The question is at which strain along [001] under uniaxial stress the uniaxial stress of YAlGa2N4 (I-4) reaches 0.576 GPa, within 0.100 GPa. Calculations with PBEsol in VASP 6.6.1 answer it. Calculations are available only at -1.6, -0.8, +0.8 and +1.6 %, so the answer must be chosen from these settings.

The search begins at -1.6 % with a value of -1.031 GPa. The value so far is too low. Since more stretching needs more tensile stress, the next run uses -0.8 %, which gives -0.546 GPa.

A straight line through the last two runs reaches the target near +1.05 %. The nearest available setting, +0.8 %, gives 0.606 GPa. The target of 0.576 GPa is thereby reached within the tolerance, after three runs in total.